The target was a lattice parameter c of 8.7315 Å for NiRu3 (Immm), within 0.0030 Å, reached by varying the pressure. The calculations used PBEsol in GPAW. Runs were possible only at 0, 1.5, 3 and 4.5 GPa.

At 0 GPa, the first run gave 8.7854 Å. It is known that pressure usually shortens the lattice parameters. Because the current value was too high, 3 GPa was chosen next. It gave 8.7491 Å.

A linear estimate from the last two runs put the target near 4.5 GPa. The run at 4.5 GPa, the closest setting available, gave 8.7317 Å. This was within the tolerance, and the search for 8.7315 Å ended after three runs.